# Mg3ZnO4 (P4/mmm): setting the mean nearest-neighbour distance by means of strain along [001] under uniaxial stress

The strain along [001] under uniaxial stress is varied until the mean nearest-neighbour distance of Mg3ZnO4 (P4/mmm) equals 2.0156 Å to within 0.0050 Å. Each run is a calculation with revPBE+D3(BJ) in SIESTA 5.4.2. Runs can be carried out at -4.5, -3, -1.5 and 0 % only.

At 0 %, the starting point, the calculation returns 2.1051 Å. At this stage the result is too high. It is known that stretching a crystal usually moves its atoms apart. The search therefore moves to -3 %, where the calculated value is 2.0449 Å. A linear estimate based on the last two results places the target near -4.5 %. The run is made at the closest available setting, -4.5 %, and yields 2.0130 Å. The deviation from 2.0156 Å is within the tolerance. The search is therefore complete after three runs.